For Ge (P6_3/mmc), the pressure that gives a density of 5.52 g/cm³, within 0.02 g/cm³, is sought with AM05 calculations in VASP. Only the settings 0, 1.5, 3 and 4.5 GPa are available for runs.

Starting at 0 GPa gives 5.20 g/cm³. So far the result is too low, and pressure raises the density. The search therefore moves to 1.5 GPa: 5.32 g/cm³.

A straight line through the last two runs reaches the target at about 4.0 GPa. The nearest available setting, 4.5 GPa, gives 5.52 g/cm³. The result lies within tolerance, and the search is complete after three runs.